Choosing the number of layers to tune the band gap of WSeS (P-3m1)

At which number of layers does the band gap of WSeS (P-3m1) reach 1.8 eV, within 0.1 eV? Calculations with LDA in VASP answer this. Structures were relaxed beforehand with PBE+D3(BJ). We can run at 1, 2, 3 and 4 layers and at no other setting.

The run at 3 layers comes first and gives 0.8 eV. This falls short of the target, but a single run cannot show the direction. At 1 layer, the second run yields 1.8 eV. That is within tolerance, so no further run is needed. The search took two runs.